### Setting the density of In4SbAsP2 (R3m) by biaxial strain in the (0001) plane

We need the biaxial strain in the (0001) plane that brings the density of In4SbAsP2 (R3m) to 4.99 g/cm³, within 0.01 g/cm³. Runs are made with PBE in VASP 6.6.1. We can run at -0.8, 0, +0.8 and +1.6 % and at no other setting.

At +1.6 %, the first calculation gives 4.92 g/cm³. Current result: too low. From physics, stretching a crystal usually lowers its density. So the search moves to +0.8 %. Result: 4.97 g/cm³. The change helped but fell short. A run further out, at −0.8 %, gives 5.09 g/cm³. The results at −0.8 % and +0.8 % bracket the target. We run at 0 %. Result: 5.03 g/cm³. The target 4.99 g/cm³ sits between the results for 0 % and +0.8 %. These settings are neighbours, and no setting lies between them. Neither result is within the tolerance. Best result: 4.97 g/cm³, from +0.8 %. Estimated crossing point on a straight line: about +0.53 %.